The task is to find which of 14 crystals that contain sodium has a maximum zone-centre phonon frequency without LO shift of 309.8 cm⁻¹, within 10.0 cm⁻¹. The maximum zone-centre phonon frequency without LO shift is computed with PET-OMat-S in UPET, one candidate at a time. From earlier calculations, the volume per atom of each candidate is already known:

| candidate | structure | volume per atom (Å³) |
|---|---|---|
| NaRhO2 | Fd-3m | 11.1 |
| Na2Be3S4 | P-6m2 | 20.4 |
| KNaSn7 | P3m1 | 31.2 |
| Na2BeSnS4 | I-4 | 23.1 |
| NaZnP | half-Heusler | 19.3 |
| CsNaGeAs2 | Ima2 | 35.8 |
| NaLi2CuS2 | P-6m2 | 15.7 |
| Na2Cd3Se4 | P-43m | 29.4 |
| Na2PdGeO4 | P-3m1 | 14.5 |
| NaHgCl2 | P4/mmm | 26.0 |
| Na2FeCoAs2 | P-4m2 | 17.8 |
| K3NaCuCl6 | R-3m | 29.5 |
| NaLiGe2 | C2/c | 26.6 |
| Na9Si4 | P6_3/mmc | 24.3 |

Among crystals that contain sodium, a larger volume per atom has mostly gone with a lower maximum zone-centre phonon frequency without LO shift in earlier results, and this guides which candidate to try next.

Run 1: CsNaGeAs2, giving 254.0 cm⁻¹. Too low. We move to a crystal with a smaller volume per atom, namely KNaSn7 (31.2 Å³), which gives 127.3 cm⁻¹. KNaSn7 went the wrong way, contrary to the rule of thumb. Clearly the volume per atom does not decide everything here, and we carry on. Since the value is too low, the next choice is Na2BeSnS4, whose volume per atom of 23.1 Å³ is smaller. It yields 508.1 cm⁻¹. A straight line through the last two results suggests a volume per atom near 27.3 Å³. NaLiGe2, at 26.6 Å³, is the nearest remaining candidate and yields 316.5 cm⁻¹. This crystal falls within the tolerance of the target, so the search ends with it.